At which biaxial strain in the (001) plane does the band gap of AlGa2As3 (Imm2) reach 0.78 eV, within 0.02 eV? This question is answered by calculations with LDA in CP2K. Calculations can be carried out only at the following settings: -2, -1, 0, +1 and +2 %.

The first run, at -1 %, gives 0.98 eV. The result exceeds the target. With only one run, the direction is not yet known, so 0 % is tried next, giving 0.93 eV. A straight line through the last two runs reaches the target at about +3.0 %. The nearest available setting is +2 %, which gives 0.64 eV. The last two runs suggest, by a linear estimate, a setting of about +1.0 %. The closest one available is +1 %, and it yields 0.79 eV. Since this is within the tolerance, the search is complete.

All of the runs discussed so far are collected in the following table, in the order of execution.

| strain (%) | band gap (eV) |
|---|---|
| -1 | 0.98 |
| 0 | 0.93 |
| 2 | 0.64 |
| 1 | 0.79 |